We want to find the biaxial strain in the (0001) plane at which the mean nearest-neighbour distance of In2O3 (R-3c) reaches 2.1679 Å, within 0.0020 Å. To answer this, we run PET-OMat-S calculations in UPET 0.3.1. For this question, results are available only for -2, -1, 0, +1 and +2 %.

We start with −1 % and obtain 2.1493 Å. We know that stretching a crystal usually moves its atoms apart. With the current value too low, this points to +1 % as the next setting, and the run there gives 2.1689 Å. This value is close enough to the target, so the search is finished. Between the runs, a value of exactly 2.1679 Å would be expected at roughly +0.90 %.